The aim is to find, by calculation with RPBE in GPAW 26.7.0, the biaxial strain in the (10-10) plane for which the band gap of C (P6_3/mmc) equals 3.08 eV within 0.03 eV. Calculations are available at -4.5, -3, -1.5 and 0 % and at no other settings.

A first calculation is made at 0 % and returns 3.44 eV.
Too high a value from the first run, made at the end of the available range, leaves only one direction open. The next run therefore uses −1.5 % and gives 3.27 eV.
According to a straight line through the two most recent results, the target lies at about −3.2 %. Since the nearest setting available is −3 %, the next run is made there and gives 3.10 eV.
Here the result agrees with the target of 3.08 eV to within the tolerance, and the search closes after three runs.